The aim was to find the biaxial strain in the (001) plane that brings the volume per atom of NbCoRuMo (Pmmm) to 14.31 Å³, within 0.02 Å³. The calculations used PBE in GPAW 26.7.0. No setting other than -2.4, -1.2, 0, +1.2 and +2.4 % is accessible to the calculations.

At 0 %, the first calculation gave 14.43 Å³. So far the result is too high. It is known that stretching a crystal usually gives it more volume. The search therefore moves to -1.2 %. There the value is 14.32 Å³. This lies within the tolerance of the target value. No further runs are needed.